Crystals of space group R3m that contain nitrogen: selection by minimum optical phonon frequency

For 12 crystals of space group R3m that contain nitrogen, the question is which one reaches a minimum optical phonon frequency of 206 cm⁻¹ within 10 cm⁻¹. One candidate after another is calculated with LDA, using CP2K 2026.2.

Listed below is the mean atomic mass of each candidate, known before the search.

| candidate | mean atomic mass (u) |
|---|---|
| ZnSiN2 | 30.37 |
| ScInN2 | 46.95 |
| AlGaPN | 35.42 |
| GaBAsN | 42.37 |
| AlSbPN | 48.43 |
| BN | 12.41 |
| GaAlN2 | 31.18 |
| InBAsN | 53.64 |
| AlBN2 | 16.45 |
| MgSiN2 | 20.10 |
| AlGaSbN | 58.12 |
| AlIn3Sb3N | 93.84 |

Among crystals of space group R3m that contain nitrogen, a higher mean atomic mass has mostly gone with a lower minimum optical phonon frequency in earlier results. The choice of candidate follows this.

As a starting point, BN is calculated, giving a minimum optical phonon frequency of 750 cm⁻¹. A higher mean atomic mass is needed after this high result, and AlGaSbN, at 58.12 u, is calculated next, giving 51 cm⁻¹. The last two results, on a straight line, point to a mean atomic mass near 47.98 u. Among the candidates not yet calculated, AlSbPN (48.43 u) lies nearest and gives 114 cm⁻¹. From a straight line through the two latest points, a mean atomic mass of about 34.28 u is expected to meet the target. Next comes AlGaPN, whose mean atomic mass of 35.42 u is the closest available, with a result of 120 cm⁻¹. Because the last result is too low, ZnSiN2 is chosen next for its lower mean atomic mass, 30.37 u. It yields 169 cm⁻¹. Too low a result leads to MgSiN2, a candidate with a lower mean atomic mass (20.10 u). The calculation gives 205 cm⁻¹. The result matches the target of 206 cm⁻¹ within the tolerance, so this is the crystal that was looked for.